This memo tracks a search on Al2CoNi (P4/mmm). The pressure is varied until the volume per atom is 11.28 Å³ within 0.02 Å³. All runs use rSCAN in VASP. Results can be obtained only for 0, 1.5, 3, 4.5 and 6 GPa.

The first run is at 0 GPa. It gives 11.46 Å³. It is known that pressure lowers the volume per atom. The value is too high, so 1.5 GPa is the next setting. It gives 11.37 Å³.

By a straight line through the last two results, the target lies at about 3.0 GPa. Closest setting: 3 GPa. It gives 11.28 Å³. That meets the target of 11.28 Å³ within the tolerance. No further runs are needed.